## Matching a prescribed elastic constant C11 within a set of crystals that contain sulfur

To find which of 16 crystals that contain sulfur reaches an elastic constant C11 of 58.8 GPa within 6.0 GPa, the candidates are calculated one by one with LDA in SIESTA. For each candidate, the volume per atom is already known from earlier calculations and is given in the following table.

| candidate | structure | volume per atom (Å³) |
|---|---|---|
| SnS | WC type | 23.2 |
| PtS2 | P6_3mc | 17.8 |
| SnS2 | P6_3mc | 21.8 |
| SnS | rock salt | 23.4 |
| Hg6TeS5 | P31m | 26.2 |
| SrGeS3 | cubic perovskite | 21.5 |
| CuS | P4_2/mmc | 17.1 |
| Zr2SeS3 | P3m1 | 21.7 |
| HfSnS4 | P-3m1 | 21.3 |
| LiGaS2 | P3m1 | 19.2 |
| K2BaS2 | P-3m1 | 30.4 |
| MgS | zinc blende | 22.4 |
| Bi2Te2S | R-3m | 30.2 |
| TiMoS4 | P-6m2 | 17.2 |
| Cd2Sn2Se3S | R3m | 23.5 |
| Cd2HgSeS2 | P3m1 | 25.4 |

For crystals that contain sulfur, earlier results indicate that a larger volume per atom usually comes with a lower elastic constant C11. The search uses this as a guide. Starting with MgS, the calculation gives 70.9 GPa. Too high a result points to a larger volume per atom, and SnS (rock salt), at 23.4 Å³, is calculated next, yielding 169.7 GPa. Against the rule of thumb, SnS (rock salt) lands further from the target, which shows that volume per atom alone does not decide the outcome. The search goes on. Next comes K2BaS2, chosen for its larger volume per atom of 30.4 Å³ because the last result was too high, and it yields 58.5 GPa. Since the result is close enough to the target of 58.8 GPa, this is the crystal sought, found after three runs.